Which of the crystals that contain magnesium reaches a given volume per atom

The runs below search 12 crystals that contain magnesium for one whose volume per atom is 21.8 Å³, allowing 0.7 Å³ either way. Each run covers one candidate and uses LDA in VASP 6.6.1.

The following table shows the mean atomic mass of all candidates, known in advance.

```
candidate     structure  mean atomic mass (u)
Mg2Cu3Ag           R-3m                  57.9
Mg4HgO5            Immm                  37.8
MgHgSe2            P3m1                  95.7
LiMgP      half-Heusler                  20.7
Mg5ZnS6              R3                  31.6
Mg4CdHgO6          P2/m                  42.2
MgGe2SnN4            Cm                  43.0
Mg3Cu5O8             Pm                  32.4
MgTe           P6_3/mmc                  76.0
Li2MgPb         Heusler                  61.3
MgIn          CsCl type                  69.6
Mg2SnPI3         P4/mmm                  82.7
```

Earlier results for crystals that contain magnesium show that those with a higher mean atomic mass mostly have a larger volume per atom. This guides the choice of candidates.

The first candidate is Mg2Cu3Ag, and its volume per atom comes out as 14.5 Å³. To bring the result up, the search picks a crystal with a higher mean atomic mass: Mg2SnPI3 (82.7 u). It gives 28.4 Å³. A linear estimate from the last two results places the target near a mean atomic mass of 70.9 u. The closest remaining candidate is MgIn, at 69.6 u. It gives 21.8 Å³. This crystal meets the target of 21.8 Å³, which ends the search.